Task: among 12 crystals of three elements, find one with a minimum direct gap of 1.303 eV (tolerance 0.050 eV). Method: rSCAN, in GPAW, one candidate per run. The geometries used here come from a relaxation with rev-vdW-DF2.

Known in advance, the mean atomic mass of every candidate:

| candidate | structure | mean atomic mass (u) |
|---|---|---|
| Hf4Se7S | P3m1 | 108 |
| Ga2PF | R3m | 47 |
| Sc2Ge2Te5 | P-3m1 | 97 |
| CdPbS2 | P3m1 | 96 |
| WMoTe4 | Pmma | 132 |
| GeSiC2 | P-6m2 | 31 |
| Ga2PI | R3m | 74 |
| W3MoTe8 | P-6m2 | 139 |
| MoTeSe | P-6m2 | 101 |
| Ge4Se3S | Pm | 70 |
| HgSnS2 | R3m | 96 |
| Pb4Se3S | Pmm2 | 137 |

Trend for crystals of three elements from earlier results: higher mean atomic mass, mostly smaller minimum direct gap. The candidates are chosen accordingly. First candidate: W3MoTe8, with a minimum direct gap of 0.938 eV. Too low. Next candidate, lower in mean atomic mass: MoTeSe (101 u), with 0.560 eV. The result for MoTeSe moved away from the target, against the rule of thumb. So mean atomic mass is not all that counts. The search continues. Since the last result is too low, the next candidate has a lower mean atomic mass: Ga2PF, at 47 u, giving 1.317 eV. This meets the target of 1.303 eV, so the search ends with this crystal.